The aim here is to find the pressure at which the density of K2ZrZnO4 (F-43m) comes to 2.822 g/cm³, within 0.010 g/cm³. Each step is a PBE calculation run in VASP. Since calculations could be done at 0, 1.5, 3 and 6 GPa only, the question must be answered among these values.

Starting at 3 GPa, we find 2.880 g/cm³. Because pressure raises the density and the current value is too high, the search moves to 1.5 GPa. The result there is 2.819 g/cm³. That is close enough to 2.822 g/cm³, and the search stops after two runs. Interpolation between the calculated points puts the setting for exactly 2.822 g/cm³ at about 1.57 GPa.